**Finding a target longitudinal speed of sound among crystals that contain tin**

We look for a crystal with a longitudinal speed of sound of 4.985 km/s, within 0.100 km/s. There are 10 crystals that contain tin to choose from. Each candidate is calculated on its own, with SevenNet-l3i5 in SevenNet. Earlier calculations provide one more number per candidate, the volume per atom. See the table.

| candidate | volume per atom (Å³) |
|---|---|
| FeCoSn2 (P2_1) | 16.23 |
| SnPbBi2O6 (R-3) | 16.95 |
| HfSiGeSnO8 (Pmmm) | 10.91 |
| ZrHfGeSnO8 (Pm) | 12.10 |
| In2CuSn2 (C2/c) | 24.32 |
| BaHf2SnO6 (P4/mmm) | 14.53 |
| Ba2TiSnO6 (Fm-3m) | 13.89 |
| HfGeSn2O8 (P2/m) | 11.94 |
| Ge2SnTeSe2 (P-3m1) | 25.96 |
| CoRu2Sn (Heusler) | 14.66 |

We use a trend from earlier results. In crystals that contain tin, a larger volume per atom usually comes with a lower longitudinal speed of sound. We start with ZrHfGeSnO8. Its longitudinal speed of sound comes out as 6.874 km/s. This is too high. So we pick a crystal with a larger volume per atom: SnPbBi2O6, with 16.95 Å³. It gives 3.500 km/s. A linear estimate from the last two results gives a volume per atom of about 14.82 Å³. Among the crystals left, CoRu2Sn is nearest, at 14.66 Å³. It gives 5.009 km/s. This matches the target of 4.985 km/s. The search ends here.